To find which of 10 crystals that contain hafnium reaches an effective electron mass of 0.276 mₑ within 0.020 mₑ, we ran revPBE calculations in SIESTA, one candidate at a time. The table below lists the band gap of each candidate, taken from earlier calculations.

| candidate | band gap (eV) |
|---|---|
| ZrHf2N4 (spinel) | 0.831 |
| Ba2HfTiO6 (P4/mmm) | 2.231 |
| HfCdSi2O7 (C2) | 3.680 |
| Zr2HfO6 (C2) | 4.783 |
| Zr2HfN4 (Imma) | 0.709 |
| HfSi3O8 (P2/m) | 1.778 |
| ZrHfGe2O8 (I-4) | 3.630 |
| ZrHf3O8 (P-43m) | 4.301 |
| Sr2HfSnN4 (C2/m) | 0.950 |
| Hf2SiPbO8 (I-4m2) | 1.653 |

We used a trend from earlier results for crystals that contain hafnium: those with a larger band gap mostly have a larger effective electron mass. For HfSi3O8, the first candidate, the result was 0.711 mₑ. Too high. The next candidate, Zr2HfN4, had a smaller band gap of 0.709 eV and came out at 0.269 mₑ. This crystal met 0.276 mₑ, which ended the search after two runs.